The question is which biaxial strain in the (0001) plane gives Ge2SnTe3 (P-3m1) a density of 6.215 g/cm³, to within 0.010 g/cm³. I answered it with PBE calculations in VASP. Runs are only available at -2, -1, 0 and +1 %.

The first run, at 0 %, gives 6.175 g/cm³. Since stretching a crystal usually lowers its density and the value so far is too low, -1 % is the next setting to try. It gives 6.249 g/cm³. There is no setting that hits 6.215 g/cm³. It falls between the results of the adjacent settings -1 % and 0 %, both outside the tolerance. Closest: -1 %, with 6.249 g/cm³. By linear interpolation the target corresponds to about -0.5 %.